Going through crystals that contain carbon to match a shear modulus

Let's search 11 crystals that contain carbon for one whose shear modulus comes to 86.1 GPa, within 5.0 GPa, calculating one candidate at a time with PET-OMAD-S in UPET. From earlier calculations we already know the formation energy of each candidate:

| candidate | formation energy (eV/atom) |
|---|---|
| Nb2VCN2 (I4mm) | -0.9691 |
| TiNbCN (I-4m2) | -1.2280 |
| HfTa5C6 (P-3m1) | -0.7646 |
| Y6AlPbC2 (P4/mmm) | -0.5709 |
| HfTaVC3 (P3m1) | -0.7333 |
| HfC (zinc blende) | -0.2442 |
| TiTa5C6 (P-3m1) | -0.7538 |
| Sr6TeCN2 (P4/mmm) | -0.4239 |
| Ti2W2CN (Imm2) | -0.6799 |
| TiAlC2 (R-3m) | -0.1564 |
| LuMgAlC2 (P-4m2) | 0.1423 |

Going by earlier results for crystals that contain carbon, those whose formation energy is higher mostly have a shear modulus that is lower. That steers the next pick. Our first calculation is for HfTaVC3, which comes to 183.1 GPa. That is too high, so a crystal with a higher formation energy comes next: TiAlC2, with a formation energy of -0.1564 eV/atom. It gives 105.2 GPa. From a straight line through the last two results, we'd want a formation energy around -0.0150 eV/atom. That points to LuMgAlC2 (0.1423 eV/atom), with a result of 87.0 GPa. So the search is over, since this crystal is the one being looked for.